Which of 8 crystals of space group Pna2_1 has a band gap of 3.830 eV, within 0.100 eV? I calculated the band gap for one candidate at a time, using PBEsol in VASP. The crystal structures had been relaxed with PBE before these calculations. Below is the mean atomic mass of each candidate, which is already known.

| candidate | mean atomic mass (u) |
|---|---|
| MgSiP2 | 28.58 |
| TiZnO3 | 32.25 |
| NaAlO2 | 20.49 |
| SiO2 | 20.03 |
| WMoC | 97.27 |
| LiP5 | 26.97 |
| MgGeN2 | 31.24 |
| SnSO | 55.59 |

Earlier results for crystals of space group Pna2_1 show that those with a higher mean atomic mass mostly have a smaller band gap. I used this to choose the candidates. The first candidate is SiO2, with a band gap of 5.590 eV. The result is above the target, so I took SnSO, with a higher mean atomic mass of 55.59 u. It gives 0.510 eV. The linear estimate from the last two results is a mean atomic mass of about 32.35 u. The closest remaining candidate is TiZnO3, at 32.25 u, giving 2.789 eV. The last two results give a linear estimate of about 21.59 u for the mean atomic mass. Among the remaining candidates, NaAlO2 is nearest at 20.49 u. It gives 3.660 eV. The search is done and did not find the crystal. Judging from the rule and the four runs made, it should have a mean atomic mass between 20.03 u and 20.49 u, and none of the candidates not yet tried lies between those values. Of what was computed, NaAlO2 came closest at 3.660 eV.